Selecting among crystals that contain platinum a crystal with a prescribed mean nearest-neighbour distance

From 11 crystals that contain platinum, a crystal is to be identified whose mean nearest-neighbour distance is 2.7955 Å, within 0.0100 Å. The mean nearest-neighbour distance is obtained one candidate at a time from MACE-MPA-0 calculations in MACE 0.3.16. The candidates are listed below together with their known mean atomic mass.

```
candidate	mean atomic mass (u)
CoCuPt (P6_3/mmc)	105.9
CuAgPtIr (P3m1)	139.7
FeNi2Pt (P3m1)	92.1
MnFeNi5Pt (Pmmm)	74.9
Ni2Pt (CdI2 type)	104.2
MnPtSn (P4_2/mmc)	122.9
PtSi (rock salt)	111.6
LaPt5 (P6/mmm)	185.7
Al2CuPt3 (P4/mmm)	117.1
NiPtGe (Pmmn)	108.8
Ni3PtSi2Ge2 (Amm2)	71.6
```

Earlier results for crystals that contain platinum show that those with a higher mean atomic mass mostly have a larger mean nearest-neighbour distance. This guides the choice of candidates. The first candidate is CoCuPt, whose mean nearest-neighbour distance comes out as 2.4842 Å. The value is too low. Taking LaPt5 next, whose mean atomic mass is 185.7 u and thus higher, gives 2.7905 Å. The result matches the target of 2.7955 Å within the tolerance, so this crystal is the one looked for, found after two runs.